We seek the pressure at which the basal-plane Drude plasma energy of TiAl (P4/mmm) reaches 5.46 eV within 0.02 eV, using calculations with vdW-DF-cx in VASP 6.6.1. Calculations are available only at 0, 5, 10, 15 and 20 GPa.

The calculation at 0 GPa comes first and gives 5.08 eV. The first run, at the limit of the available settings, gave too low a value. Only the settings on one side are left, and 10 GPa is tried next: 5.36 eV. A linear estimate from the last two runs puts the target at about 13.6 GPa. The nearest setting available is 15 GPa, which gives 5.47 eV. The target of 5.46 eV is thus met within tolerance, after three runs.